We determine the biaxial strain in the (100) plane at which the density of K2Zn6O7 (P4_2/mnm) reaches 5.022 g/cm³ to within 0.006 g/cm³, using PBEsol calculations performed with VASP. The set of settings at which runs were possible comprises -1.5, -0.75, 0, +0.75 and +1.5 % and no others.

At 0 %, the first result is 4.968 g/cm³. The current value is too low. As stretching a crystal usually lowers its density, the appropriate next setting is -1.5 %, for which the calculation returned 5.021 g/cm³. With this result inside the tolerance, the search is complete after two runs in total.